Screening crystals that contain indium for a target band gap

Using VASP with LAK, the workflow calculates the band gap of 12 crystals that contain indium one by one until it finds a value of 0.61 eV, within 0.10 eV. These calculations start from structures relaxed in a preceding step with LDA. The table below gives the mean atomic mass of each candidate, which is available before the search begins.

| candidate | mean atomic mass (u) |
|---|---|
| MgIn2GeO6 (P-6m2) | 42.26 |
| ScAlInN3 (C2/m) | 38.13 |
| InAuSn2 (P-3m1) | 137.30 |
| AlIn3O6 (R3) | 46.74 |
| Ga4InAs5 (R3m) | 76.83 |
| Ga7InN8 (P3m1) | 44.68 |
| GaInS3 (Cm) | 56.14 |
| In2IBr (Cm) | 109.11 |
| In5Sb4As (P4/mmm) | 113.61 |
| RbInCuN2 (P-4m2) | 58.37 |
| Y6GaInN8 (C2/m) | 51.88 |
| YScInN3 (C2/m) | 48.45 |

In earlier results for crystals that contain indium, crystals whose mean atomic mass is higher mostly have a band gap that is smaller, which serves as a guide for the selection.

The search starts with RbInCuN2, and the calculation gives 0.00 eV. Since the result lies below the target, a crystal with a lower mean atomic mass is taken next: MgIn2GeO6, at 42.26 u, which gives 0.57 eV. Since the result lies within the tolerance around the target of 0.61 eV, this crystal is the one sought, and the search is complete.